**Candidates for a given formation energy from crystals of space group Pm**

This search covers 14 crystals of space group Pm. The target is a formation energy of -0.311 eV/atom, within 0.030 eV/atom. PBE+D3(BJ) calculations in Quantum ESPRESSO are run for one candidate at a time. The table below gives the mean nearest-neighbour distance of each candidate, taken from earlier calculations.

```
candidate      mean nearest-neighbour distance (Å)
Sb4TeSeS2I4                                 2.7944
Sb2AsPO8                                    1.6939
Bi2Sb2Te2Se3S                               2.8521
Bi4Se3SCl4                                  2.8060
AlGaIn2Te2Se2                               2.5814
Al3B5N8                                     1.5276
AlInTeSe                                    2.5652
Bi4SeS3Cl4                                  2.7519
Bi2Sb2Te3Se3                                2.9144
Bi4S4I3Cl                                   2.8021
InBiSb6Te12                                 3.0185
In4Se3S                                     2.6129
Al4Se3S                                     2.4010
Bi3SbTe6                                    3.0653
```

The choice of candidates follows a trend seen in earlier results for crystals of space group Pm. In these, a larger mean nearest-neighbour distance usually comes with a higher formation energy.

Candidate one is Bi3SbTe6. Its calculated formation energy is -0.201 eV/atom. This is too high. A crystal with a smaller mean nearest-neighbour distance is next: Bi2Sb2Te3Se3, with 2.9144 Å. It gives -0.246 eV/atom. A straight line through the last two results puts the target at a mean nearest-neighbour distance of about 2.6964 Å. Of the crystals left, Bi4SeS3Cl4 comes nearest with 2.7519 Å, and it gives -0.778 eV/atom. From a linear estimate through the last two points, the target lies at a mean nearest-neighbour distance of about 2.8945 Å. Bi2Sb2Te2Se3S, at 2.8521 Å, comes closest and returns -0.301 eV/atom. This crystal meets the requirement. The search ends after four runs.